Which of 10 crystals of space group Immm has a Fermi velocity of 4.12 ×10⁵ m/s, within 0.10 ×10⁵ m/s? The Fermi velocity is calculated with PBEsol in GPAW 26.7.0, one candidate at a time.

Earlier calculations provide the volume per atom of all candidates. They are listed here.

| candidate | volume per atom (Å³) |
|---|---|
| AlMo3 | 15.1 |
| PdRh2 | 13.9 |
| AlCo2Ir | 12.1 |
| CrNi2 | 10.5 |
| TiVSi2 | 13.5 |
| MgAg2 | 17.2 |
| VPd2 | 13.9 |
| TaPd2 | 15.3 |
| NbPd2 | 15.2 |
| Rh2Ru | 13.5 |

Among crystals of space group Immm, a larger volume per atom has mostly gone with a higher Fermi velocity in earlier results. The search uses this to pick the next candidate. A first calculation for AlCo2Ir yields 2.34 ×10⁵ m/s. Too low, so the search moves to a larger volume per atom. TiVSi2, with 13.5 Å³, gives 4.11 ×10⁵ m/s. This is the crystal that was looked for, and the search ends.